Calculations with PBE0+D3(BJ)-ATM in the unnamed plane-wave code are used to find, among 10 crystals of four elements, one with a band gap of 5.584 eV within 0.100 eV. Each calculation treats a single candidate. Structural relaxation preceded the calculations and was carried out with PBEsol. The following table lists the candidates together with the mean atomic mass of each, already known.

```
candidate          mean atomic mass (u)
YSc2In2N5 (C2/m)                  47.85
YSc2In2N5 (Cm)                    47.85
Mg4ZrGeO8 (I-4)                   27.79
KMgScN2 (P-4m2)                   27.27
ScAlGa2O6 (P1)                    30.74
V2AlGaSe8 (C2)                    69.20
AlGa2InO6 (Cm)                    37.72
YSc2In2N5 (P1)                    47.85
Mg3HgTe3S (Pmm2)                  86.05
Sr3Zr2TiO9 (Cmmm)                 42.48
```

Earlier results for crystals of four elements show that those with a higher mean atomic mass mostly have a smaller band gap. This guides the choice of the next candidate.

Starting with Sr3Zr2TiO9, one obtains 4.877 eV. This is too low, so a crystal with a lower mean atomic mass is taken next: ScAlGa2O6, with a mean atomic mass of 30.74 u. It gives 5.631 eV. The crystal sought has thereby been found, after two runs in total.